Search among point defects in crystals that contain oxygen for a given change in volume per atom

Using CHGNet 0.3.0 in the chgnet package, the change in volume per atom is calculated for candidates from 10 point defects in crystals that contain oxygen in turn until one lies within 0.100 % of 10.878 %. The following values of the distance to the site's neighbours come from earlier calculations on the candidates.

```
candidate     crystal structure                                                                defect  mean distance to neighbours (Å)
FeBO3                      R-3c                                            Mg-doped, cell of 40 atoms                            2.122
Mn3O4                  I4_1/amd                                            Cd-doped, cell of 28 atoms                            2.181
TiTa2NiO8                  Imm2                                             W-doped, cell of 36 atoms                            1.960
LiNbO3                      R3c                                                              7.14% Te                            1.969
Mg3ZnO4                    Pmm2  Li-doped, +0.75% biaxial strain in the (010) plane, cell of 32 atoms                            2.117
ScAl2InO6                    R3                                            Zn-doped, cell of 40 atoms                            2.133
KNa2AuO2                   Pnnm                                                              12.5% Cl                            2.784
LiOsO3                     R-3c                                            Na-doped, cell of 40 atoms                            2.165
Ba2Sr2RuMoO8               Amm2                                            Ca-doped, cell of 42 atoms                            2.737
MgZnCdO3                   P3m1                                             N-doped, cell of 36 atoms                            2.133
```

Among point defects in crystals that contain oxygen, a larger distance to the site's neighbours has mostly gone with a larger change in volume per atom in earlier results. The choice of candidates follows this trend.

The first candidate is N-doped MgZnCdO3, with a change in volume per atom of 0.333 %. The result is too low, so the next candidate has a larger distance to the site's neighbours: KNa2AuO2 with 12.5% Cl, at 2.784 Å. It gives 10.824 %. This is within the tolerance. The search ends after two runs with this crystal.